## Strain normal to the plane of VPtSi (P6_3/mmc) as a function of biaxial strain in the (0001) plane

The question here is at which biaxial strain in the (0001) plane the strain normal to the plane of VPtSi (P6_3/mmc) comes within 0.100 % of -0.701 %. I answered it with PBEsol calculations in VASP 6.6.1. Only the settings -1.5, -0.75, +0.75 and +1.5 % are open to calculation here.

I started at +1.5 %, which gives -1.370 %. The current value is too low. From physics, a crystal that is stretched in a plane usually gets thinner across it. The next setting is therefore -0.75 %, and there the value is 0.747 %.

Taking the last two runs and joining them by a straight line gives about +0.79 % for the target. Running +0.75 %, the closest available, gives -0.679 %. The result meets the target of -0.701 % within the tolerance, so the search ends after three runs.